At which biaxial strain in the (100) plane does the in-plane stress of HfV2H4 (I4_1/a) equal 2.344 GPa, within 0.500 GPa? MACE-MPA-0 calculations in MACE 0.3.16 are used to answer this. Runs are available at -2, -1, +1 and +2 % and at no intermediate or further settings.

The first calculation is done at −2 % and gives −5.664 GPa. Because more stretching needs more tensile stress, a value that is too low indicates which side to search. The next setting was +1 %, and the result was 2.555 GPa. This is sufficiently close to the target of 2.344 GPa, so the search ends after two runs.